### Searching among crystals that contain palladium for a given formation energy

Among 16 crystals that contain palladium, which one has a formation energy equal to -0.546 eV/atom, to within 0.040 eV/atom? We answer this by calculating the formation energy of candidates in turn, using PBEsol in VASP 6.6.1. For each candidate the volume per atom has been calculated before, and the values are listed in the table.

| candidate | volume per atom (Å³) |
|---|---|
| PdRu3Si4 (Amm2) | 13.205 |
| Ag2PdO2 (Immm) | 13.265 |
| MnFe3NiPd (Pm) | 11.576 |
| SrPd2P2 (I4/mmm) | 17.160 |
| AlCuPd2 (Heusler) | 13.411 |
| CaCdPd2 (Heusler) | 18.358 |
| LaPdPb2 (P4/mmm) | 25.090 |
| Al2Cu2Au3Pd2 (P3m1) | 14.673 |
| FeNi2Pd (Pmm2) | 11.782 |
| Ni6PdPt (P4/mmm) | 11.600 |
| CsRbPdCl6 (F-43m) | 27.877 |
| Hf3Pd5 (P4/mmm) | 16.745 |
| NiAuPdGe (P3m1) | 14.669 |
| CuPd2Sn (Pmm2) | 15.141 |
| BaCaPd4As4 (I4/mmm) | 19.875 |
| MnPd (R-3m) | 14.373 |

Among crystals that contain palladium, a larger volume per atom has mostly gone with a lower formation energy in earlier results, and this guides which candidate to try. The search opens with MnFe3NiPd, which gives 0.107 eV/atom. Too high, so a larger volume per atom is wanted. We take BaCaPd4As4 (19.875 Å³), which yields -0.735 eV/atom. From a linear estimate, a volume per atom of about 18.012 Å³ should hit the target. Of the remaining crystals, CaCdPd2 is closest at 18.358 Å³, and its result is -0.521 eV/atom. This is the crystal we were looking for, so the search ends here.